The pressure that gives Li5BiO (F-43m) a chosen mean nearest-neighbour distance

The question here is at which pressure the mean nearest-neighbour distance of Li5BiO (F-43m) reaches 2.104 Å, within 0.005 Å. It is answered with r2SCAN+D4 calculations in VASP. Calculations for this entry are available only at 0, 2, 4 and 8 GPa.

The search begins at 0 GPa, where the result is 2.141 Å. The value so far is too high, and since pressure usually brings the atoms closer together, the next setting to try is 4 GPa, which gives 2.080 Å. A straight line through the last two runs reaches the target at about 2.4 GPa. The nearest available setting is 2 GPa, which gives 2.107 Å. This result lies within the tolerance, and the search ends.

The runs described above are listed in the table below in the order in which they were made.

```
pressure (GPa)	mean nearest-neighbour distance (Å)
0	2.141
4	2.080
2	2.107
```